The question addressed was at which biaxial strain in the (110) plane the mean nearest-neighbour distance of LaYSc2O6 (I-42m) attains 2.1043 Å, within 0.0007 Å. It was answered by LDA calculations performed with CP2K 2026.2. Calculations can be performed only at the following settings: 0, +0.5, +1 and +1.5 %.

The first run, at 0 %, gave 2.0989 Å. A value that is too low has been obtained up to this point. Since stretching a crystal usually moves its atoms apart, the setting +1 % is selected next, and the result is 2.1087 Å.

A linear estimate from the two most recent runs gives about +0.55 %. Since +0.5 % is the nearest available setting, it was used. The result was 2.1040 Å. The target of 2.1043 Å is thus met within the tolerance, and the search is ended after three runs.